The target is a band gap of 2.287 eV, within 0.100 eV. There are 11 crystals that contain zinc to choose from. Candidates are calculated one by one, using PBEsol in VASP. The crystal structures were relaxed beforehand with PBE. No calculation is needed for the mean atomic mass. It is known for every candidate, as listed.

| candidate | structure | mean atomic mass (u) |
|---|---|---|
| ZnNiSn8 | C222 | 107.38 |
| MgZnSi2O6 | R3 | 24.18 |
| ZnPtSn8 | C222 | 121.01 |
| Y2ZrZnO6 | P2_1/c | 43.04 |
| Zn3TeSeS | P3m1 | 72.46 |
| MgZn2S3 | P3m1 | 41.87 |
| MnZn3 | P4/mmm | 62.77 |
| ZnPd3 | P6_3/mmc | 96.16 |
| ZnSnAs2 | I-42d | 83.48 |
| Mg2Zn2Cd2Se5S | P3m1 | 69.26 |
| Ba3ZnP2S | P4/mmm | 81.63 |

The choice is guided by earlier results. In crystals that contain zinc, the mean atomic mass and the band gap mostly move in opposite directions. A higher mean atomic mass points to a smaller band gap. The first candidate is ZnNiSn8. Its band gap comes out at 0.000 eV. The value falls short. So the search moves to a lower mean atomic mass. Next is MnZn3, with 62.77 u. It yields 0.000 eV. The result is below the target. A crystal with a lower mean atomic mass is needed. MgZnSi2O6 has a mean atomic mass of 24.18 u, and it gives 4.207 eV. A straight line through the last two results puts the target at a mean atomic mass of about 41.79 u. Among the crystals left, MgZn2S3 comes nearest, at 41.87 u. It gives 2.122 eV. Consider where the search now stands. Judging by the results and the search rule, the wanted mean atomic mass lies between 24.18 u and 41.87 u. Every candidate still untried falls outside this interval. The best result so far is that of MgZn2S3. It reached 2.122 eV. The search therefore closes without a match.